The task is to find the strain along [0001] under uniaxial stress at which the volume per atom of Ta3AlC2 (P6_3/mmc) reaches 13.199 Å³, within 0.007 Å³. This is answered by calculations with PET-MAD-S 1.6 in UPET. Calculations can be carried out only at the following settings: -1, 0, +1 and +2 %.

At 0 %, the first calculation yields 13.154 Å³. The current value is too low. It is known that stretching a crystal usually gives it more volume, so the search continues with +2 %, which yields 13.248 Å³. The straight line through the two most recent results meets the target at roughly +1.0 %. At +1 %, the nearest setting available, the result is 13.194 Å³. This result is acceptable within the tolerance, which ends the search.